**Finding the biaxial strain in the (010) plane that gives SiC (Pmm2) a chosen density**

Calculations in VASP 6.6.1 with PBE are used here. They should find the biaxial strain in the (010) plane at which SiC (Pmm2) reaches a density of 3.049 g/cm³, within 0.008 g/cm³. We may pick from -1.2, 0, +1.2 and +2.4 %. No other setting can be run.

At 0 %, the first run gives 3.100 g/cm³.

Here the result is too high. It is known that stretching a crystal usually lowers its density. Following this, we try +2.4 %. It yields 2.991 g/cm³.

A straight line through the last two runs reaches the target near +1.1 %. The closest available setting is +1.2 %. It gives 3.044 g/cm³.

That is close enough to 3.049 g/cm³. The search stops after three runs.

All runs so far appear in the next table. They are given in the order in which they were made.

```
strain (%)  density (g/cm³)
0                     3.100
2.4                   2.991
1.2                   3.044
```